One of 10 crystals that contain nitrogen is to be identified whose effective electron mass comes to 0.29 mₑ, within 0.01 mₑ. The candidates are calculated in turn with GLLB-SC in GPAW. Before these calculations, the structures were relaxed with PBEsol.

The following table lists the candidates together with their band gap, taken from earlier calculations.

| candidate | structure | band gap (eV) |
|---|---|---|
| Al3BN4 | C2/m | 4.65 |
| Si3Ge3N8 | R3 | 4.83 |
| Al2GaN3 | Cm | 5.24 |
| Ga5InN6 | Cm | 2.36 |
| GaN | wurtzite | 3.21 |
| SiGe2Sn3N8 | Pm | 2.36 |
| Si2Ge3SnN8 | Pm | 3.74 |
| GaAl3N4 | I-42m | 5.47 |
| BN | zinc blende | 6.62 |
| As3N5 | Imm2 | 2.17 |

For crystals that contain nitrogen, previous calculations indicate that the effective electron mass is mostly larger where the band gap is larger. The candidates are selected on this basis. The first calculation, for BN, yields an effective electron mass of 0.39 mₑ. Being above the target, the result points to a crystal with a smaller band gap. For Al2GaN3, with 5.24 eV, the calculation gives 0.29 mₑ. This crystal is therefore the one sought, and the search ends.